In this exercise, the density of 8 crystals of space group Fddd is calculated one at a time with SevenNet-0+D3(BJ) in SevenNet until one comes within 0.050 g/cm³ of 7.022 g/cm³. The following table gives the mean atomic mass, which is known in advance for all candidates:

```
candidate  mean atomic mass (u)
Ag2SO4                    44.54
InClO                     55.42
Na2SO4                    20.29
Au2SO4                    70.00
CuTeBr                    90.35
InOF                      49.94
InHO                      43.94
InBrO                     70.24
```

Earlier results for crystals of space group Fddd show that those with a higher mean atomic mass mostly have a higher density, and this guides the choice.

1. Starting with InOF, the result is 6.399 g/cm³.
2. Since the result is too low, we pick a crystal with a higher mean atomic mass, namely InClO (55.42 u), and get 5.694 g/cm³.
3. The result for InClO moved away from the target, against the rule of thumb, so mean atomic mass is not all that counts. The search goes on. With the value below the target, Au2SO4 is chosen for its higher mean atomic mass of 70.00 u. It yields 6.993 g/cm³.

Since the result lies within the tolerance, the search is over and this crystal is the one sought.